### Tuning the minimum direct gap of Si2CN4 (Aea2) through the biaxial strain in the (001) plane

To find the biaxial strain in the (001) plane at which Si2CN4 (Aea2) attains a minimum direct gap of 4.276 eV, within 0.006 eV, we performed a series of PBEsol calculations with GPAW. Since runs are possible only at -2.4, -1.2, 0, +1.2 and +2.4 %, the answer is restricted to these values.

We began at −2.4 %, where the calculation yields 4.473 eV.

With the first run at the edge of the range giving too high a value, the search could continue in one direction only, and the run at 0 % then gave 4.301 eV.

The direction of the last step was correct, but its size was insufficient. A run further along, at +1.2 %, gives 4.293 eV.

The straight line defined by the last two results crosses the target at approximately +3.8 %, so the next run was made at +2.4 %, the nearest available setting. It yields 4.277 eV.

This value lies within the tolerance, so the search was complete after four runs.